The goal is a minimum direct gap of 1.88 eV for TiPtGe (half-Heusler), within 0.01 eV, by adjusting the pressure. The runs below were done with PBEsol in VASP. Of all the settings one might want, only 0, 3, 6 and 12 GPa can actually be computed.

At 0 GPa the result is 1.80 eV.

At an end of the range, the first value was too low. There is nothing further out to try, so the search steps inward to 6 GPa, where the value is 1.87 eV. That falls within the tolerance around the target, which ends the search.